**Tuning the mean nearest-neighbour distance of CaPd2As2 (I4/mmm) through the biaxial strain in the (001) plane**

To find the biaxial strain in the (001) plane at which CaPd2As2 (I4/mmm) attains a mean nearest-neighbour distance of 2.649 Å, within 0.001 Å, we performed a series of r2SCAN calculations with GPAW. Since runs are possible only at -4.5, -3, -1.5 and 0 %, the answer is restricted to these values.

An initial calculation at −3 % yields 2.632 Å. It is known that stretching a crystal usually moves its atoms apart. As the current result was too low, this pointed to 0 % as the next setting, and the run there gave 2.649 Å. This value lies within the tolerance, so the search was complete after two runs.